For Ce2SO2 (P-3m1), the density is to be brought to 6.069 g/cm³, within 0.010 g/cm³, by varying the biaxial strain in the (0001) plane. Calculations with SevenNet-l3i5 in SevenNet supply the values. Results can be obtained at 0, +1, +2 and +3 %, but not at intermediate settings.

Run one is made at +3 % and gives 6.000 g/cm³.

So far the result is too low. It is known that stretching a crystal usually lowers its density. The search therefore moves to +1 %, which gives 6.138 g/cm³.

A straight line through the last two runs reaches the target at about +2.0 %. The nearest available setting is +2 %, which gives 6.067 g/cm³.

This meets the tolerance. The search is complete.

The table gives every run in order of execution.

```
strain (%)  density (g/cm³)
3                     6.000
1                     6.138
2                     6.067
```